Target: a volume per atom of 13.22 Å³ for In2Ge2O7 (C2/m), within 0.06 Å³. Setting: pressure. Method: PBE in GPAW. Calculations are available only at 0, 3, 6 and 12 GPa.

The first run, at 0 GPa, gives 13.52 Å³. The value so far is too high. Since pressure lowers the volume per atom, the next run uses 3 GPa. It gives 13.22 Å³. It matches the target of 13.22 Å³ within the tolerance. No further runs are needed.